The search covers 13 crystals of three elements, and ends when a candidate with a Young's modulus of 57.6 GPa, within 8.0 GPa, is found. Each MACE-MPA-0+D3(BJ) calculation is done in MACE. For reference, the table below lists the volume per atom of every candidate from previous calculations.

```
candidate	structure	volume per atom (Å³)
MgGeO3	R32	9.801
La2Si2O7	P2_1/m	14.752
GeC2O6	C2	9.439
RbZnCl3	P6_3/mmc	25.568
ZrPtS4	P2/m	20.289
MgSn5O6	Pm	17.956
Ga4TeSe3	Cm	25.719
Sb4Te5Se	P2/m	30.632
GaInSe2	Pmn2_1	27.287
Na2GeS3	Cmc2_1	24.407
Zr3GeO8	Cmmm	12.208
MgHg4Te5	Imm2	34.919
Si2GeO6	C2	12.986
```

Candidates are picked using a trend seen in earlier results for crystals of three elements, where a larger volume per atom mostly goes with a lower Young's modulus.

1. The first candidate is GeC2O6, with a Young's modulus of 178.9 GPa.
2. The value is above the target. The next candidate has a larger volume per atom: Na2GeS3, at 24.407 Å³, which gives 30.9 GPa.
3. Drawing a straight line through the two latest results gives a volume per atom of about 21.707 Å³. ZrPtS4, with 20.289 Å³, is the nearest of those remaining and gives 56.5 GPa.

That matches the target of 57.6 GPa, and the search stops after three runs.